For LiZr2Hf (Pmm2), we look for the pressure that brings the lattice parameter c to 5.32 Å, allowing a deviation of 0.01 Å, and we do so by running PBEsol calculations in VASP 6.6.1. The calculations, however, can be carried out only at 0, 1.5, 3, 4.5 and 6 GPa, so any answer has to come from among these settings.

We begin at 0 GPa, where the calculation yields 5.50 Å.

So far the result is too high. Physics tells us that pressure usually shortens the lattice parameters, and following that hint we move to 1.5 GPa, where the value comes out at 5.45 Å.

A straight line through the last two runs reaches the target at about 5.4 GPa. The nearest available setting is 6 GPa, which gives 5.32 Å.

The result therefore lies close enough to the target of 5.32 Å, and we stop after three runs.